At which biaxial strain in the (0001) plane does the volume per atom of MgZnSe2 (P3m1) reach 24.41 Å³, within 0.05 Å³? We answer this with calculations using PET-MAD-S 1.6+D3(BJ) in UPET. Only the following settings can be used in a run: -1, 0, +1 and +2 %.

Starting at 0 %, the calculation gives 24.11 Å³.

At this point the result is too low. It is known that stretching a crystal usually gives it more volume. Applying this, the next setting is +1 %, and the run gives 24.43 Å³.

The result meets the target of 24.41 Å³ within the tolerance. The search stops here.